At which biaxial strain in the (001) plane does SrTi2PbO6 (P4/mmm) reach a mean nearest-neighbour distance of 2.110 Å, within 0.002 Å? We answer this with r2SCAN calculations in VASP 6.6.1. Any run has to use one of -2, -1, 0, +1 and +2 %.

First, at +2 %: 2.132 Å.

Next comes 0 %, chosen because stretching a crystal usually moves its atoms apart and the value so far is too high. This run gives 2.121 Å.

A straight line through the last two runs reaches the target at about −2.0 %. The nearest available setting is −2 %, which gives 2.097 Å.

Linearly, the last two runs point to about −0.9 %. Running at −1 %, the nearest available, yields 2.111 Å.

This lies within the tolerance of the target, so the search ends after four runs.